Calculations with PBEsol+D3 in GPAW are used to find out at which thickness of a film with (110) faces the electron affinity of AlP (zinc blende) equals 4.466 eV, within 0.030 eV. A relaxation with r2SCAN preceded these calculations and provided the crystal structures. Only the following settings are available for runs: 5.8, 9.7, 13.5 and 17.4 Å.

The run at 13.5 Å comes first and gives 4.574 eV. The value is above the target. With only one run we do not yet know the direction, so we try 5.8 Å and obtain 5.079 eV. Wrong direction. A run at 17.4 Å, on the other side, yields 4.475 eV. The value falls within the tolerance, so no further runs are needed. In all, the search took three runs.